## Searching among films that contain indium for a prescribed band gap

The task is to find one of 10 films that contain indium whose band gap is 1.23 eV, within 0.05 eV. The band gap is obtained from calculations with PBEsol in GPAW 26.7.0, made for a single candidate at a time.

The table below gives the mean nearest-neighbour distance of every candidate, taken from earlier calculations.

```
candidate,crystal structure,film,mean nearest-neighbour distance (Å)
AgInTe2(11-20),R-3m,4.2 Å,2.6156
InAg3(111),Cu3Au type,4.8 Å,2.9172
GaIn2BiSb2(010),Imm2,9.2 Å,2.7582
Ti3In2(0001),–,"12 Å, In at the surface",2.8400
In2O3(0001),R-3c,14.6 Å,2.0930
In4CuAu(100),I422,6.8 Å,2.7225
In2SbAs(110),–,"9 Å, Sb at the surface",2.6471
LuInCu2(110),Heusler,6.8 Å,2.7411
Al5In2Cu7(11-20),–,"10 Å, In at the surface",2.5094
ScInN2(10-10),R-3m,3.8 Å,2.1236
```

Earlier results for films that contain indium show that those with a larger mean nearest-neighbour distance mostly have a smaller band gap. This guides the choice among the candidates.

Taking InAg3(111) as the first candidate, we obtain a band gap of 0.00 eV.

This is too low, so a crystal with a smaller mean nearest-neighbour distance comes next: Al5In2Cu7(11-20), whose mean nearest-neighbour distance is 2.5094 Å. It gives 0.00 eV.

The value is below the target, and the next candidate is therefore In2O3(0001), whose mean nearest-neighbour distance of 2.0930 Å is smaller. Its result is 1.24 eV.

This is the crystal that was sought, and the search ends here.